At which biaxial strain in the (111) plane would the in-plane stress of Ba2ZrPbO6 (Fm-3m) come to -5.244 GPa, within 0.500 GPa? We answered this with PBE runs in CP2K. The search was limited to the settings for which runs were possible, namely -2, -1, +1 and +2 %.

The first run, at -1 %, gave -2.495 GPa. -2 % came next and gave -5.148 GPa. It was chosen because the value had been too high and more stretching needs more tensile stress. This met the target of -5.244 GPa within the tolerance after two runs in total.